## Finding the share of Ga replaced by Al at which Ga3InO6 (R3) reaches a target lattice parameter a

At which share of Ga replaced by Al the lattice parameter a of Ga3InO6 (R3) comes to 5.1119 Å, within 0.0090 Å, is settled here by calculations with MACE-MPA-0 in MACE. Within this work, runs are possible at 0, 33.3, 66.7 and 100 % and at no other settings.

First, 100 % is tried, giving 4.9954 Å. Because the opening run already used the outermost setting and came out too low, the search could move in one direction only. The next run used 66.7 %, with the result 5.0587 Å. From a straight line through the last two points, about 39 % should reach the target. Running at the nearest setting, 33.3 %, gives 5.1066 Å. Here the tolerance is met, and the search stops after three runs in total.